Goal: a basal-plane phonon-limited resistivity at 300 K of 10.84 μΩ cm, within 0.90 μΩ cm, among 14 crystals that contain copper. Candidates are calculated singly with PBEsol in the unnamed plane-wave code. The Drude plasma energy of every candidate is already known from earlier calculations. The table lists these values.

| candidate | Drude plasma energy (eV) |
|---|---|
| Ta3Cu2 (I4/mmm) | 4.790 |
| CaCu2Si2 (I4/mmm) | 5.896 |
| CuAg3 (I4/mmm) | 8.927 |
| InCu2 (P4/nmm) | 9.286 |
| NiCuRu2 (P3m1) | 5.559 |
| Sr2NiCuSb2 (P-6m2) | 3.193 |
| Ti2GaCu (I4/mmm) | 4.908 |
| Y3Zn2Cu (P4/mmm) | 3.431 |
| Ti2Cu (I4/mmm) | 3.617 |
| NiCu3 (P-6m2) | 6.393 |
| Ti3AlCu2 (P4/mmm) | 4.410 |
| ZrCu2Si2 (I4/mmm) | 3.114 |
| AlCuPt2 (P4/mmm) | 4.098 |
| AlCu2Pt (I-4m2) | 6.892 |

The choice of candidate rests on a trend from earlier results for crystals that contain copper. Those with a higher Drude plasma energy mostly show a lower basal-plane phonon-limited resistivity at 300 K. The calculation for CaCu2Si2, the first candidate, gives 9.63 μΩ cm. This is too low, so the next candidate has a lower Drude plasma energy: Ti2GaCu, at 4.908 eV. It gives 19.49 μΩ cm. A straight line through the last two points reaches the target at a Drude plasma energy near 5.775 eV. Closest among the rest is NiCuRu2, with 5.559 eV, giving 14.63 μΩ cm. Outcome of the search: no crystal found. The guiding rule, applied to the data collected, narrows the Drude plasma energy of the wanted crystal to the range from 5.559 eV to 5.896 eV. No candidate left untried has a Drude plasma energy inside it. Closest so far: CaCu2Si2, at 9.63 μΩ cm.